### The density of crystals that contain oxygen and the search for a target value

Here 12 crystals that contain oxygen are screened for a density of 3.853 g/cm³, within 0.200 g/cm³. The density of each candidate is computed separately with MACE-MPA-0+D3(BJ) in MACE.

The table below gives the known mean atomic mass for every candidate.

```
candidate      structure  mean atomic mass (u)
NbVO5               C2/m                 31.98
SiO2            P4_12_12                 20.03
SrZr2PbO6         P4/mmm                 57.33
HfTiO4            P4/nbm                 48.39
ZrSi2Ge4SnO16         Cm                 33.86
SiGeO4           P-42_1m                 27.45
Sr2ZrSnO6           Amm2                 48.12
HfSiO4          I4_1/amd                 45.10
MgZn2Ga2O6           R3m                 35.50
NbSbO4            Pmn2_1                 46.44
LuTaO4             P-4m2                 69.99
Sr2NbGaO6          Fm-3m                 43.39
```

The choice of candidates rests on earlier results for crystals that contain oxygen. In these, the density is mostly higher where the mean atomic mass is higher.

Beginning with Sr2NbGaO6, the calculated density is 5.751 g/cm³. Since the result lies above the target, a crystal with a lower mean atomic mass is taken next: NbVO5, at 31.98 u, which gives 3.926 g/cm³. This value is within the tolerance. The search thus ends after two runs with this crystal.